This section identifies which of 11 crystals that contain aluminium reaches a mean nearest-neighbour distance of 2.9863 Å to within 0.0300 Å. Each candidate is calculated in turn with SevenNet-l3i5 in SevenNet 0.13.0.

The mean atomic mass of each candidate is already known and is listed below.

\begin{tabular}{lrr}
\hline
candidate & structure & mean atomic mass (u) \\
\hline
YSc4Al2N7 & I4mm & 30 \\
Sc3AlInN5 & I4mm & 35 \\
LaScAlBiO6 & R3 & 52 \\
Al2Cu3Ag3 & R-3m & 71 \\
LiAlSi & half-Heusler & 21 \\
Al5BN6 & P3m1 & 19 \\
Al3Ir & C2/m & 68 \\
Al2CdSnO6 & P-6m2 & 38 \\
Y2AlFe2Sb & Amm2 & 73 \\
AlGaCu2S4 & I-4 & 44 \\
ZrAlCd2 & Heusler & 86 \\
\hline
\end{tabular}

For crystals that contain aluminium, earlier results indicate that the mean nearest-neighbour distance is mostly larger where the mean atomic mass is higher. This trend guides the search. We start with AlGaCu2S4, which gives 2.2941 Å. To raise the result, we select ZrAlCd2, with a higher mean atomic mass of 86 u. Its value is 2.9875 Å. It is the crystal that was looked for, and the search ends here.